To determine at which pressure the mean nearest-neighbour distance of TiAl2Ag (P4/mmm) comes to 2.799 Å (within 0.003 Å), we performed a series of SevenNet-0 calculations with SevenNet 0.13.0. Runs can be carried out only at 0, 1.5, 3, 4.5 and 6 GPa, with no intermediate settings.

The first run, at 0 GPa, gives 2.814 Å.

With the current value too high, the choice of the next setting follows from the fact that pressure usually brings the atoms closer together. Accordingly, 1.5 GPa is calculated next and yields 2.799 Å. This value is within the tolerance, so the search ends after two runs.